The task is to find which of 10 crystals of space group C2 that contain oxygen has a shear modulus of 65 GPa, within 2 GPa. The shear modulus is calculated for one candidate at a time, with MACE-MPA-0+D3(BJ) in MACE 0.3.16.

For each candidate, the formation energy is known from previous calculations. The table collects these values.

| candidate | formation energy (eV/atom) |
|---|---|
| MgZn3Hg2O6 | -1.352 |
| LuInSi2O7 | -2.992 |
| Na2BiSbO4 | -1.668 |
| As4S3O3 | -0.681 |
| Si3SnO8 | -2.616 |
| LaScNb2O8 | -3.205 |
| Si2CO6 | -2.314 |
| HfSi2GeO8 | -2.776 |
| K2BiSbO4 | -1.680 |
| LaAlSi2O7 | -3.226 |

The candidates are crystals of space group C2 that contain oxygen. For such crystals of space group C2 that contain oxygen, earlier results link a higher formation energy with a lower shear modulus in most cases. The choice relies on this link. First candidate: LaAlSi2O7. The calculation gives 72 GPa. This lies above the target. The search moves to a higher formation energy. The candidate is LuInSi2O7 (-2.992 eV/atom), and it gives 66 GPa. This crystal is the one sought. The search ends.